This section searches 10 crystals of space group P4/nmm that contain oxygen for a formation energy of -1.8680 eV/atom, with a tolerance of 0.0600 eV/atom. Each candidate is calculated in turn with MACE-MPA-0 using MACE 0.3.16. The following table reports the volume per atom of each candidate from earlier calculations.

| candidate | volume per atom (Å³) |
|---|---|
| LaCuSO | 17.08 |
| LaCuTeO | 20.48 |
| LaMgScO4 | 12.53 |
| Bi4TeSO4 | 19.28 |
| CeSnO4 | 12.44 |
| As2Te2O | 22.84 |
| LaCuSeO | 18.40 |
| LiLaSO | 17.61 |
| LiNdSO | 16.91 |
| LaBiTe2O | 29.61 |

The choice of candidates is guided by earlier results for crystals of space group P4/nmm that contain oxygen, in which a larger volume per atom mostly coincides with a higher formation energy. The first candidate is LaCuSeO, with a formation energy of -2.0989 eV/atom. To raise the value, the next candidate is LaCuTeO, with a larger volume per atom of 20.48 Å³. Its result is -1.9695 eV/atom. A straight line through the previous two results reaches the target at a volume per atom of about 22.11 Å³. Calculating As2Te2O, the closest remaining candidate at 22.84 Å³, gives -0.1538 eV/atom. The search ends without a match. According to the results obtained and the rule guiding the search, the wanted crystal should have a volume per atom between 20.48 Å³ and 22.84 Å³, yet no candidate still untried falls in this range. The nearest value, -1.9695 eV/atom, belongs to LaCuTeO.